Among 12 films with (010) faces, the one with a net spin moment per atom of 0.8 μB, within 0.1 μB, is sought. The net spin moment per atom is calculated for one candidate at a time with PBEsol in SIESTA. The geometries were not relaxed in these calculations but had been optimized earlier with PBE.

The following table lists the density of states near the Fermi level of the candidates as determined in earlier calculations.

\begin{tabular}{lrrr}
\hline
candidate & crystal structure & film & DOS within 0.2 eV of the Fermi level (states/eV per atom) \\
\hline
VNi2(010) & Immm & 3.6 Å & 1.5 \\
MnFeCo2(010) & Immm & 6.1 Å & 1.0 \\
Fe3CoNi2(010) & C2/m & 3.6 Å & 1.4 \\
CoNiCu(010) & Imm2 & 7.2 Å & 1.3 \\
Fe4Ni(010) & Fmmm & 8.0 Å & 1.0 \\
ZrTiCrN3(010) & Imm2 & 8.8 Å & 0.3 \\
CrNiTe2(010) & Imm2 & 11.4 Å & 0.7 \\
TiVO4(010) & Cmmm & 6.6 Å & 0.3 \\
FeCoB2(010) & Pmc2\_1 & 11.8 Å & 0.7 \\
FeCo(010) & P2\_1/m & 16.0 Å & 0.9 \\
TiV3O8(010) & Immm & 9.7 Å & 0.3 \\
Na2CoRuO4(010) & C2/m & 7.6 Å & 0.5 \\
\hline
\end{tabular}

Candidates were chosen with reference to earlier results for films with (010) faces, which show that a higher density of states near the Fermi level mostly goes with a larger net spin moment per atom. For TiVO4(010), the first candidate, the net spin moment per atom is calculated to be 0.2 μB. This result is too low, so a crystal with a higher density of states near the Fermi level is taken next: Na2CoRuO4(010), with a density of states near the Fermi level of 0.5 states/eV per atom. It gives 0.5 μB. A crystal with a higher density of states near the Fermi level is required because the result lies below the target. CrNiTe2(010), with a density of states near the Fermi level of 0.7 states/eV per atom, is calculated next and gives 0.8 μB. As this value lies within the tolerance of the target, the search among the crystals was concluded with this candidate.